Here is our question. At which biaxial strain in the (100) plane does the mean nearest-neighbour distance of Cs2Li2SiO4 (P-1) reach 2.0142 Å, within 0.0009 Å? We answer it with PBE calculations in VASP. Keep in mind that only a few settings are available. They are -3.6, -2.4, -1.2 and 0 %.

First we try -3.6 %. We obtain 2.0069 Å. The current value is too low. Here the physics helps, since stretching a crystal usually moves its atoms apart. The next setting is therefore -2.4 %. It gives 2.0125 Å. We are getting closer. To reach the target, we go further, to -1.2 %. This yields 2.0172 Å. The search ends without a match. The target is 2.0142 Å. It lies between the results for -2.4 % and -1.2 %, which are neighbouring settings. Neither result is within the tolerance. -2.4 % comes closest, with 2.0125 Å. By linear interpolation, the target would be reached at about -2.0 %.

Let us gather all the runs in one place. The table below shows them in the order they were made.

```
strain (%)	mean nearest-neighbour distance (Å)
-3.6	2.0069
-2.4	2.0125
-1.2	2.0172
```